The search covers 10 films that contain copper, and ends when a candidate with a work function of 4.18 eV, within 0.02 eV, is found. Each PBE calculation is done in GPAW 26.7.0.

Previously calculated values of the mean nearest-neighbour distance are as follows for each candidate.

| candidate | crystal structure | film | mean nearest-neighbour distance (Å) |
|---|---|---|---|
| AlInCu6(111) | – | 8 Å, In at the surface | 2.5917 |
| Al3CoCuRu(010) | Amm2 | 6.2 Å | 2.5117 |
| Al4CuRh(100) | I422 | 12.1 Å | 2.5195 |
| MnZn2Cu(110) | P4/mmm | 3.8 Å | 2.5979 |
| Al2Cu(110) | – | 8 Å, Al at the surface | 2.5187 |
| Al3InCu2(110) | Fmm2 | 8.7 Å | 2.5553 |
| Cu2PdPt(010) | C2/m | 6.8 Å | 2.5881 |
| Al4CuRu(11-20) | R-3m | 8.2 Å | 2.4798 |
| LiCuPb(11-20) | P6_3/mmc | 9.3 Å | 2.7490 |
| CoCuGe2(100) | Pmn2_1 | 3.5 Å | 2.3900 |

Candidates are picked using a trend seen in earlier results for films that contain copper, where a larger mean nearest-neighbour distance mostly goes with a smaller work function.

First, Al4CuRu(11-20) is calculated: 4.40 eV.

Since this lies above the target, the next candidate is Cu2PdPt(010), with a larger mean nearest-neighbour distance of 2.5881 Å. It gives 4.57 eV.

Cu2PdPt(010) goes against the expected trend, moving the result away from the target. Other factors besides the mean nearest-neighbour distance must matter. As the result is too high, the search moves to a larger mean nearest-neighbour distance, choosing LiCuPb(11-20) (2.7490 Å). This gives 4.13 eV.

This is too low, so a crystal with a smaller mean nearest-neighbour distance is tried next: MnZn2Cu(110), whose mean nearest-neighbour distance is 2.5979 Å. It gives 4.18 eV.

With this result the crystal sought has been found, and the search ends.